This search seeks the share of In replaced by Zn for which In4Se3S (Pm-3m) has a volume per atom of 18.2 Å³, with a tolerance of 0.3 Å³. Each run is an r2SCAN calculation performed in the unnamed plane-wave code. Within this study, a crystal can be evaluated at 0, 25, 50, 75 and 100 % only.

The first run, at 75 %, gives 19.6 Å³. The value is too high. Since one run alone does not indicate the direction, a further calculation is performed at 50 %. It yields 21.2 Å³. A linear estimate from the two latest runs gives approximately 97 %. The nearest available setting is 100 %, where the result is 18.2 Å³. The target of 18.2 Å³ is thereby met within the tolerance, and the search stops here.